Candidates from 16 films with (11-20) faces are calculated one by one with PBE+D3(BJ) in GPAW 26.7.0 until one has an ionisation energy of 5.73 eV within 0.06 eV. The calculations use structures previously relaxed with PBEsol.

Earlier calculations give the following values of band gap for the candidates.

| candidate | crystal structure | film | band gap (eV) |
|---|---|---|---|
| GaInBiSb(11-20) | R3m | 4.5 Å | 0.902 |
| RbKCl2(11-20) | R-3m | 9.0 Å | 4.353 |
| SnGeSiC(11-20) | P3m1 | 3.7 Å | 0.762 |
| GaAlAs2(11-20) | R3m | 10.0 Å | 0.745 |
| MgZn2CdS4(11-20) | P3m1 | 9.8 Å | 2.354 |
| GaInAsN(11-20) | P3m1 | 3.7 Å | 1.985 |
| In3As2P(11-20) | P3m1 | 8.5 Å | 1.110 |
| K2BrCl(11-20) | R-3m | 6.8 Å | 3.862 |
| CdTe(11-20) | wurtzite | 6.9 Å | 1.863 |
| GaSb(11-20) | wurtzite | 6.5 Å | 0.522 |
| CdSnBiSb(11-20) | R3m | 4.7 Å | 0.620 |
| BaPbH6(11-20) | R-3m | 10.9 Å | 0.304 |
| SiGe2Pb(11-20) | R3m | 4.2 Å | 0.363 |
| MgZnSe2(11-20) | R3m | 4.1 Å | 2.974 |
| NaBiS2(11-20) | R-3m | 8.0 Å | 1.830 |
| GaAlN2(11-20) | P3m1 | 7.9 Å | 2.219 |

Since earlier results for films with (11-20) faces show that a larger band gap mostly goes with a higher ionisation energy, the choice follows this trend. GaInBiSb(11-20) comes first and gives 4.61 eV. Since the result is too low, we turn to a larger band gap and take K2BrCl(11-20) (3.862 eV). It gives 5.50 eV. This is too low, so a crystal with a larger band gap follows: RbKCl2(11-20) (4.353 eV), which gives 5.75 eV. This result is within tolerance of the target, so this is the crystal sought.